Using PW91 in GPAW 26.7.0, we calculate the band gap of 11 crystals that contain sodium one after the other until one reaches 4.6 eV within 0.2 eV. Before these calculations, we relax the crystal structures with PBEsol.

Each candidate comes with a known mean atomic mass, listed here.

| candidate | structure | mean atomic mass (u) |
|---|---|---|
| Na4MgAu | I422 | 52.2 |
| K3Na3Sb2O8 | P2 | 34.9 |
| NaHO | P2_1/m | 13.3 |
| Na2PClO8 | P3 | 20.0 |
| NaLiNb2O6 | R3 | 31.2 |
| Na2MgC2O6 | R-3 | 17.3 |
| NaTiSnBiO6 | R3 | 49.5 |
| NaSrAs | P-62m | 61.8 |
| NaLi2F3 | P2_1/m | 15.6 |
| Na4IrO4 | I4/m | 38.7 |
| Na6S5O | P3 | 26.2 |

The choice of the next candidate follows a trend seen in earlier results for crystals that contain sodium: a higher mean atomic mass mostly comes with a smaller band gap.

For NaLi2F3, our first candidate, the calculation yields 7.6 eV. The value lies above the target. We therefore choose K3Na3Sb2O8, with a higher mean atomic mass of 34.9 u, and obtain 2.2 eV. Drawing a straight line through the two latest results, we expect the target at a mean atomic mass of roughly 26.3 u. Na6S5O, with 26.2 u, lies nearest among the rest. It yields 1.0 eV. Against the rule of thumb, the result for Na6S5O moves away from the target. The mean atomic mass is thus only part of the picture, and we go on. Since the result falls short of the target, the next candidate has a lower mean atomic mass. We take Na2MgC2O6 (17.3 u) and find 4.5 eV. The crystal therefore satisfies the condition, and the search stops here.